Task: find the pressure at which the maximum zone-centre phonon frequency without LO shift of Al2SbP (R3m) reached 426.3 cm⁻¹, within 3.0 cm⁻¹. Calculations were run with PBEsol in the unnamed code. Only the settings 0, 2, 4, 6 and 8 GPa were available for runs.

First run at 0 GPa: 413.2 cm⁻¹. The result of the first run, made at an end of the range of settings, was too low. That left only the settings on one side. 2 GPa was tried next and gave 427.8 cm⁻¹.

The search ended here, since the result was inside the tolerance. Total: two runs. Between the runs, interpolation gave about 1.79 GPa as the setting for exactly 426.3 cm⁻¹.